Search over 13 crystals that contain selenium for a maximum zone-centre phonon frequency without LO shift of 374.9 cm⁻¹, within 5.0 cm⁻¹. One PET-OMAD-S calculation per candidate, run in UPET.

Known mean nearest-neighbour distances of the candidates, from earlier calculations:

| candidate | mean nearest-neighbour distance (Å) |
|---|---|
| Zn6Se5S (Cm) | 2.3896 |
| Mg3Zn4Se5S2 (R3m) | 2.4335 |
| Cd6HgTe6Se (Cm) | 2.7623 |
| In2Se3 (R-3c) | 2.6931 |
| Ba2NiPtSe6 (P-3m1) | 2.6191 |
| Ba3Se2S (Immm) | 3.2180 |
| Mg2Pb2Te3Se (Fmm2) | 2.7640 |
| Ta3WSe8 (Cmmm) | 2.5088 |
| Mg3ZnHg2Se6 (P3m1) | 2.5566 |
| Cd8Te3Se4S (P3m1) | 2.6568 |
| HgCdSe2 (P3m1) | 2.6414 |
| Ge3SnSe4 (Cmmm) | 2.7923 |
| Zn4SnTe4Se (Cm) | 2.6155 |

The choice of candidates follows a trend seen earlier for crystals that contain selenium. Those with a larger mean nearest-neighbour distance mostly have a lower maximum zone-centre phonon frequency without LO shift. Ba2NiPtSe6 is calculated first and gives 241.3 cm⁻¹. Too low. Mg3Zn4Se5S2, whose mean nearest-neighbour distance is 2.4335 Å, is smaller in mean nearest-neighbour distance and gives 371.4 cm⁻¹. The result is close enough to 374.9 cm⁻¹, and the search ends with this crystal.